## Finding the biaxial strain in the (0001) plane that gives Hf3CN2 (P-3m1) a chosen density

At which biaxial strain in the (0001) plane does the density of Hf3CN2 (P-3m1) come to 13.09 g/cm³? The tolerance is 0.03 g/cm³. To answer this, I ran PBE calculations in CP2K. Results can be computed for -1.6, -0.8, 0, +0.8 and +1.6 %, but not for any other setting.

At 0 %, the first run gives 13.38 g/cm³.

So far the result is too high. Since stretching a crystal usually lowers its density, the next setting should be +0.8 %. The run with +0.8 % gives 13.23 g/cm³.

Following a straight line through the last two points, the target lies near +1.55 %. The next run is therefore at +1.6 %. It gives 13.08 g/cm³.

This result is within the tolerance of the target. The search ends here.